**Target density of states near the Fermi level among films that contain tantalum**

Which of 13 films that contain tantalum has a density of states near the Fermi level of 0.74 states/eV per atom within 0.02 states/eV per atom is determined by PBEsol calculations in VASP, one candidate at a time.

Each candidate's mean nearest-neighbour distance, as obtained in earlier calculations, is given in the table.

| candidate | crystal structure | film | mean nearest-neighbour distance (Å) |
|---|---|---|---|
| TaIrSi(010) | Pnma | 3.8 Å | 2.506 |
| HfTaB2(110) | P4/mmm | 9.3 Å | 2.289 |
| Ta2AsP(010) | Imm2 | 8.5 Å | 2.512 |
| TaVWSi6(110) | I4mm | 9.0 Å | 2.537 |
| TaN(11-20) | WC type | 8.8 Å | 2.145 |
| Ta3Mo3N4(110) | P4mm | 6.4 Å | 2.072 |
| TaWSi(010) | – | 9 Å, Ta at the surface | 2.534 |
| TaCrO4(100) | Cmmm | 9.7 Å | 1.910 |
| TaAlNiRu(110) | P4mm | 8.4 Å | 2.506 |
| Zr2TaC2N(001) | I4/mmm | 6.8 Å | 2.189 |
| Zr2TaC3(001) | I4/mmm | 20.6 Å | 2.227 |
| TaMoC2(100) | Imm2 | 7.4 Å | 2.110 |
| ScTaAlGa(110) | Pmm2 | 9.4 Å | 2.731 |

Earlier results for films that contain tantalum show that those with a larger mean nearest-neighbour distance mostly have a higher density of states near the Fermi level, which guides the choice. We start with Ta3Mo3N4(110), which gives 0.58 states/eV per atom. This is too low, so a crystal with a larger mean nearest-neighbour distance is next: Zr2TaC3(001), at 2.227 Å. It gives 0.23 states/eV per atom. The rule of thumb fails for Zr2TaC3(001), whose result moved away from the target. So the mean nearest-neighbour distance alone does not determine the outcome. The search continues. Since the value falls short of the target, ScTaAlGa(110) follows, with a larger mean nearest-neighbour distance (2.731 Å) and a result of 0.78 states/eV per atom. To lower the result, TaVWSi6(110) is chosen for its smaller mean nearest-neighbour distance of 2.537 Å. It gives 0.73 states/eV per atom. This crystal satisfies the target within tolerance and is the one sought.